### Which of the films with (110) faces has the wanted ionisation energy

Question: which of 12 films with (110) faces has an ionisation energy of 6.93 eV, within 0.08 eV? Method: rSCAN in VASP 6.6.1, one candidate per run. Before these calculations, each structure had been relaxed with PBE. The table lists the band gap of each candidate, taken from earlier calculations.

| candidate | crystal structure | film | band gap (eV) |
|---|---|---|---|
| Na2Se(110) | antifluorite | 19.4 Å | 2.363 |
| AlSb(110) | zinc blende | 11.0 Å | 0.788 |
| CdS(110) | zinc blende | 10.5 Å | 1.911 |
| BeSiN2(110) | I-42d | 5.8 Å | 3.428 |
| LiBO2(110) | I-42d | 8.9 Å | 6.259 |
| MgTe(110) | zinc blende | 20.7 Å | 2.956 |
| CsI(110) | CsCl type | 16.5 Å | 3.944 |
| Ba2Te3(110) | I4_1md | 7.0 Å | 0.912 |
| AlAs(110) | – | 10 Å, As at the surface | 1.109 |
| Na2BrF(110) | P4/mmm | 8.4 Å | 5.163 |
| PbS(110) | rock salt | 12.7 Å | 1.424 |
| Al5As3P2(110) | – | 10 Å, P at the surface | 1.123 |

Earlier results for films with (110) faces show that a larger band gap mostly goes with a higher ionisation energy. This guides the choice of candidates. The first run is for Na2Se(110). Its ionisation energy is 4.87 eV. Below the target. The search turns to LiBO2(110), whose band gap is 6.259 eV, a larger value. Its result is 6.92 eV. The search ends with this crystal, after two runs. Its result is within the tolerance.